Which of 12 films with (0001) faces has an ionisation energy of 7.96 eV, within 0.10 eV? We calculate the ionisation energy for one candidate at a time with PBE+D3(BJ) in GPAW 26.7.0. The structures were relaxed beforehand with PBEsol. Earlier calculations give the band gap of each candidate:

```json
[
  {"candidate": "Si15P2N18(0001)", "crystal structure": "–", "film": "7 Å, P at the surface", "band gap (eV)": 1.51},
  {"candidate": "Si15Sb2N18(0001)", "crystal structure": "–", "film": "7 Å, Sb at the surface", "band gap (eV)": 1.53},
  {"candidate": "SiO2(0001)", "crystal structure": "P3_221", "film": "5.4 Å", "band gap (eV)": 3.74},
  {"candidate": "C5S2O8(0001)", "crystal structure": "–", "film": "8 Å, S at the surface", "band gap (eV)": 2.52},
  {"candidate": "Si15As2N18(0001)", "crystal structure": "–", "film": "7 Å, As at the surface", "band gap (eV)": 1.18},
  {"candidate": "Si3N4(0001)", "crystal structure": "P6_3/m", "film": "4.4 Å", "band gap (eV)": 1.26},
  {"candidate": "GeO2(0001)", "crystal structure": "P3_121", "film": "9.5 Å", "band gap (eV)": 3.75},
  {"candidate": "Al2O3(0001)", "crystal structure": "R-3c", "film": "10.8 Å", "band gap (eV)": 4.85},
  {"candidate": "Se2C5O8(0001)", "crystal structure": "–", "film": "8 Å, Se at the surface", "band gap (eV)": 1.51},
  {"candidate": "Si2SeO3(0001)", "crystal structure": "–", "film": "7 Å, Se at the surface", "band gap (eV)": 2.40},
  {"candidate": "Te(0001)", "crystal structure": "P3_221", "film": "11.9 Å", "band gap (eV)": 0.19},
  {"candidate": "CO2(0001)", "crystal structure": "–", "film": "8 Å, O at the surface", "band gap (eV)": 5.35}
]
```

A guide for films with (0001) faces: when the band gap is larger, the ionisation energy is mostly higher. Earlier results show this.

Starting with Si2SeO3(0001), we obtain 6.44 eV. That is too low. So we take a crystal with a larger band gap: GeO2(0001), at 3.75 eV. It gives 8.05 eV. The target was 7.96 eV, and this crystal meets it. We stop after two runs.